# Target lattice parameter a of PbSe (rock salt) and the corresponding pressure

The question is at which pressure the lattice parameter a of PbSe (rock salt) comes to 5.934 Å, within 0.010 Å. It was answered by calculations with PBEsol using Quantum ESPRESSO 7.5. Only the values 0, 2, 4 and 6 GPa can be sampled in the calculations.

A first run was made at 4 GPa and gave 5.963 Å.

Because pressure usually shortens the lattice parameters, a value that is too high indicates on which side the next setting should lie. Accordingly, 6 GPa was tried, with a result of 5.910 Å. No setting was found to meet the target. Results for 4 GPa and 6 GPa, which are adjacent among the available settings, enclose 5.934 Å, yet both lie outside the tolerance. Linear interpolation places the target near 5.1 GPa. The closest result, 5.910 Å, was obtained for 6 GPa.